I wanted to know at which share of Pt replaced by Ru the Debye temperature of Pt (fcc) would come to 352.1 K, within 20.0 K. This was worked out with PBEsol calculations in VASP 6.6.1. We were able to run the calculations at 0, 25, 50, 75 and 100 % and at no other settings.

The search began at 0 %, with a result of 238.9 K. With the first result too low at the outermost setting, only one direction was left to search. I then ran 25 %, and it gave 340.5 K. Since this lay within the tolerance, no further runs were needed, and two runs had been made in total.